# Selecting one of the crystals of four elements by its minimum direct gap

Which of 9 crystals of four elements has a minimum direct gap of 3.7 eV, within 0.1 eV? The minimum direct gap is calculated for one candidate at a time with RPBE+D3 in GPAW 26.7.0. All calculations start from structures that were relaxed earlier with PBEsol.

As a guide, the mean atomic mass of each candidate, already known, is listed in the following table.

| candidate | structure | mean atomic mass (u) |
|---|---|---|
| AlBAsN | R3m | 31.68 |
| MgHg2Te2S | Imm2 | 118.79 |
| GaInCu2Te4 | I-4 | 102.75 |
| Al2GaInP4 | Amm2 | 45.30 |
| ZnCu2SiTe4 | I-42m | 91.37 |
| Mg2SiGeO6 | Cc | 24.53 |
| Mg2Cd4Te3Se3 | P3m1 | 93.16 |
| KSr2AsI2 | P-6m2 | 90.51 |
| CdSiCS | P3m1 | 46.14 |

A guide for the search comes from earlier results for crystals of four elements. Within this group, a higher mean atomic mass mostly goes with a smaller minimum direct gap.

AlBAsN is calculated first, and its minimum direct gap is 0.7 eV.

The value is too low, so the search turns to a lower mean atomic mass: Mg2SiGeO6, at 24.53 u, gives 3.7 eV.

That is within the tolerance, so this is the crystal the search was meant to find.